Selecting from crystals that contain niobium by formation energy

Which of 12 crystals that contain niobium has a formation energy of -1.33 eV/atom, within 0.10 eV/atom? To find out, we calculate the formation energy of one candidate after another with LDA in SIESTA 5.4.2.

Earlier calculations provide the mean nearest-neighbour distance for every candidate, as summarised below.

```
candidate    structure  mean nearest-neighbour distance (Å)
Hf2Ti2NbN5         R3m                               2.1587
NbWMo2Se8         Pmm2                               2.5392
ZrNb2Pb3O9          Pm                               2.1412
TiNbPb2O6       P4/mmm                               2.1142
NbWTe2S2          P3m1                               2.5387
NbSbSe4          P-6m2                               2.7062
Sr2NbRuO6       P4/mcc                               2.0927
NbMo              Cmmm                               2.7429
Nb2MoCN2         P-6m2                               2.1789
TaNbP2            Imm2                               2.5005
Ta3Nb3P4N2          P1                               2.3690
TaNb3Bi2As2       Pmm2                               2.6822
```

Among crystals that contain niobium, a larger mean nearest-neighbour distance has mostly gone together with a higher formation energy in earlier results. The search uses this as a guide.

1. The first candidate is NbWTe2S2, and its formation energy comes out as -0.67 eV/atom.
2. To bring the value down, we go to a smaller mean nearest-neighbour distance. The candidate Ta3Nb3P4N2, at 2.3690 Å, gives -1.04 eV/atom.
3. Following a straight line through the last two results, the target should lie near a mean nearest-neighbour distance of 2.2360 Å. The closest remaining candidate, Nb2MoCN2 at 2.1789 Å, gives -1.08 eV/atom.
4. The result lies above the target. We therefore move to a smaller mean nearest-neighbour distance and calculate TiNbPb2O6 (2.1142 Å), which yields -2.68 eV/atom.
5. From a linear estimate through the last two results, the target lies near a mean nearest-neighbour distance of 2.1688 Å. The closest remaining candidate is Hf2Ti2NbN5, at 2.1587 Å, which gives -2.25 eV/atom.

The search was stopped after five runs. Its rule, together with the values obtained, points to a mean nearest-neighbour distance somewhere between 2.1587 Å and 2.1789 Å, and no untried candidate lies there. The closest result was the one for Nb2MoCN2, which gave -1.08 eV/atom.